# Search for a given formation energy among crystals of four elements

The question addressed here is which of 10 crystals of four elements has a formation energy of −2.52 eV/atom, within 0.09 eV/atom. The formation energy is calculated for one candidate at a time with MACE-MPA-0 in MACE.

The table below lists the mean nearest-neighbour distance of every candidate, taken from earlier calculations.

```
candidate            mean nearest-neighbour distance (Å)
Hf2SiPbO8 (I-4m2)                                 1.8887
TiNi2WSi4 (P2/m)                                  2.3824
Ba2LiReO6 (Fm-3m)                                 2.1405
ScGaIn2Te6 (P-6m2)                                2.8680
Hf3Co3Si2Ge (P-6)                                 2.5176
CaZnCd2O4 (Cm)                                    2.0984
Sr2BiSb2P (Imma)                                  2.8196
Co5Ni3SiGe3 (P3m1)                                2.3590
BaHfAl2O6 (P4/mmm)                                2.0169
Ti2Mo2Si5Ge3 (Amm2)                               2.6249
```

The choice of candidates rests on earlier findings for crystals of four elements, according to which their mean nearest-neighbour distances and formation energies mostly increase together.

Starting with ScGaIn2Te6, the calculated formation energy amounts to −0.37 eV/atom.

This result is too high, so a crystal with a smaller mean nearest-neighbour distance is taken next: Ba2LiReO6, whose mean nearest-neighbour distance is 2.1405 Å. It gives −2.47 eV/atom.

Accordingly, this is the crystal sought, and no further candidates need to be examined.